# Setting the density of MnB2 (P6/mmm) by adjusting the biaxial strain in the (11-20) plane

The aim is to find the biaxial strain in the (11-20) plane giving MnB2 (P6/mmm) a density of 5.839 g/cm³, accurate to 0.020 g/cm³. Each run is a PBE calculation in VASP 6.6.1. The runs are restricted to -3.6, -2.4, -1.2 and 0 %. No other settings can be used.

We start at 0 %, which gives 5.619 g/cm³. As stretching a crystal usually lowers its density, and the result so far is too low, -1.2 % is tried next. It yields 5.724 g/cm³. A linear estimate from the last two runs gives about -2.5 %. The nearest setting we can use is -2.4 %, and it yields 5.831 g/cm³. That is close enough to the target of 5.839 g/cm³, and the search stops after three runs.